### Looking for a target density among crystals of space group I-4m2 that contain tellurium

Here's the question. We have 10 crystals of space group I-4m2 that contain tellurium. Which one has a density of 6.198 g/cm³, within 0.100 g/cm³? We calculate the density with r2SCAN in VASP, one candidate at a time. The table lists the mean atomic mass for each candidate. We have those numbers already.

```
candidate    mean atomic mass (u)
CdHg4Te5                    155.3
Ge4TeSeS2                    70.2
Hg3Te2Se                    156.0
NaTlTe2                     120.6
Sn4TeSeS2                    93.2
In2GeTe4                    116.1
Sc2GeTe2Se2                  82.2
GeBiSbTe4                   130.5
Cd4TeSeS2                    90.0
Pb4TeSeS2                   137.4
```

Here is a useful trend. Among crystals of space group I-4m2 that contain tellurium, when the mean atomic mass is higher, the density is mostly higher too. Earlier results show this. We follow it.

1. For Ge4TeSeS2, the density is 5.259 g/cm³. That's our starting point.
2. Below target. Next is Sn4TeSeS2, whose mean atomic mass is higher, at 93.2 u. We get 5.662 g/cm³.
3. A linear estimate from the last two results says: mean atomic mass near 123.8 u. The nearest candidate left is NaTlTe2, with 120.6 u. Result: 6.233 g/cm³.

Good. This is the crystal we wanted.